The search covers 10 crystals that contain strontium, with the goal of an effective hole mass of 0.5 mₑ within 0.1 mₑ. One candidate at a time is calculated with PBE, run in VASP. Before these calculations, all structures were relaxed with PBEsol. For each candidate, the band gap has been computed before. The following table lists these values.

```
candidate        structure  band gap (eV)
SrZr2PbO6            I-42m          3.415
BaSrCd4P4             C2/m          0.873
SrLi4Se2I2          P4/mmm          2.078
Ba2Sr3Ta2Nb2O15       P3m1          3.186
BaSr4Ta2Nb2O15        P3m1          3.204
SrCaO2                Pnma          3.233
Sr4Sb2O             I4/mmm          0.902
SrHfTiPbO6            Pmmm          2.292
SrMgO4              P2_1/c          2.775
Sr2MgB2Se6            C2/m          1.024
```

In earlier results for crystals that contain strontium, candidates with a larger band gap have mostly had a larger effective hole mass. This is used here to narrow the choice.

The first calculation, for Ba2Sr3Ta2Nb2O15, yields an effective hole mass of 1.4 mₑ. To bring the value down toward the target, we move to a smaller band gap with SrLi4Se2I2, whose band gap is 2.078 eV. Its result is 0.7 mₑ. As the result exceeds the target, we turn to a crystal with a smaller band gap, namely Sr2MgB2Se6 (1.024 eV), which yields 0.5 mₑ. Its result matches the target of 0.5 mₑ within the tolerance, so the search stops after three runs with this crystal.